The aim is to find the pressure at which GaAl3N4 (Pm-3m) has a band gap of 2.519 eV (within 0.020 eV), using r2SCAN+D3(BJ) calculations carried out with GPAW 26.7.0. For every crystal, the structure entering these calculations had first been relaxed with PBEsol. At 0, 3, 6, 9 and 12 GPa, and at no other setting, runs could be performed.

The first run, at 3 GPa, gives 2.633 eV. One value that is too high does not indicate how the setting should change, so 9 GPa is tried next and gives 2.822 eV. A straight line through the last two runs reaches the target at about −0.6 GPa. The nearest available setting is 0 GPa, which gives 2.532 eV. This lies within the tolerance, so the search ends here.